Calculations with r2SCAN in VASP are used to find, among 9 point defects in crystals that contain selenium, one whose change in volume per atom equals 1.1 % within 0.1 %. One candidate is calculated at a time.

Each candidate's distance to the site's neighbours has already been calculated. The values are given in the table below.

| candidate | crystal structure | defect | mean distance to neighbours (Å) |
|---|---|---|---|
| ZnSnSeC | I2_12_12_1 | 25% As | 2.55 |
| BeCdTeSe | P3m1 | 25% Sb | 2.38 |
| Cd4Te3Se | R3m | P-doped, cell of 32 atoms | 2.53 |
| SnSe | rock salt | 25% Bi | 3.03 |
| InTlSe2 | I4/mcm | Zn-doped, cell of 32 atoms | 2.52 |
| MgHgSe2 | P3m1 | 25% Sb | 2.81 |
| Zn3SeS2 | P3m1 | In-doped, cell of 36 atoms | 2.67 |
| Cd2SeS | R3m | As-doped, +0.5% biaxial strain in the (0001) plane, cell of 28 atoms | 2.59 |
| Sn2SeO3 | R-3m | As-doped, cell of 24 atoms | 2.63 |

Earlier results for point defects in crystals that contain selenium show that those with a larger distance to the site's neighbours mostly have a larger change in volume per atom. This guides the choice of the next candidate.

As-doped Cd2SeS is taken first. Its change in volume per atom comes out as 0.5 %.

Too low, so the search moves to a larger distance to the site's neighbours. As-doped Sn2SeO3, with 2.63 Å, gives 1.1 %.

The search therefore ends with this crystal, having required two runs in total.